**Screening crystals of space group F-43m that contain oxygen for a wanted maximum zone-centre phonon frequency without LO shift**

Out of 12 crystals of space group F-43m that contain oxygen, we want the one with a maximum zone-centre phonon frequency without LO shift of 828.3 cm⁻¹ within 10.0 cm⁻¹. The maximum zone-centre phonon frequency without LO shift comes from MACE-MPA-0 calculations in MACE 0.3.16, done candidate by candidate.

The table below lists the volume per atom of each candidate, taken from earlier calculations.

```
candidate	volume per atom (Å³)
SrYTaZnO6	12.836
NaLiTi4O8	11.330
BaSrTiPbO6	14.252
BaSrHfRuO6	13.730
CaZrTiPbO6	13.362
LaTiFePbO6	12.487
ZnIn4CdO8	13.859
ZrHfSnPbO6	14.531
BaSrZrPbO6	15.553
K2MgSiO4	17.200
WSiO4	23.593
HfGeO4	25.558
```

Among crystals of space group F-43m that contain oxygen, a larger volume per atom mostly goes with a higher maximum zone-centre phonon frequency without LO shift, according to earlier results. This tells us where to look first. We start with WSiO4, which gives 1013.6 cm⁻¹. Above target, so we go to K2MgSiO4, whose volume per atom is smaller at 17.200 Å³. Result: 947.1 cm⁻¹. Too high. The next candidate is CaZrTiPbO6, with a smaller volume per atom of 13.362 Å³, and it gives 821.8 cm⁻¹. This is close enough to the target of 828.3 cm⁻¹, and the search ends with this crystal after three runs.